Task: find the share of Zn replaced by Mg at which the lattice parameter b of ZnSe (wurtzite) reaches 6.992 Å, within 0.020 Å. Calculations with PBEsol in VASP. Runs are available only at 0, 25, 50, 75 and 100 %.

At 0 %: 6.891 Å. Result of the first run is below the target. That run already sat at the limit of the range, so the search can only move one way. 25 % gives 6.991 Å. This is within the tolerance around the target of 6.992 Å, so the search ends here after two runs.